# Biaxial strain in the (11-20) plane as a means of setting the volume per atom of GaAlP2 (P3m1)

We determine the biaxial strain in the (11-20) plane at which the volume per atom of GaAlP2 (P3m1) reaches 20.24 Å³ to within 0.07 Å³, using SevenNet-l3i5 calculations performed with SevenNet 0.13.0. In the present work, only the settings -2.4, -1.2, 0, +1.2 and +2.4 % were accessible to calculation.

At 0 %, the first result is 20.84 Å³. The current value is too high. As stretching a crystal usually gives it more volume, the appropriate next setting is -1.2 %, for which the calculation returned 20.53 Å³. A linear estimate based on the last two runs places the target near -2.3 %. The closest available setting is -2.4 %, which yields 20.23 Å³. This value lies within the tolerance, and the search therefore ends after three runs.

All runs described above are collected in the table below, in chronological order.

| strain (%) | volume per atom (Å³) |
|---|---|
| 0 | 20.84 |
| -1.2 | 20.53 |
| -2.4 | 20.23 |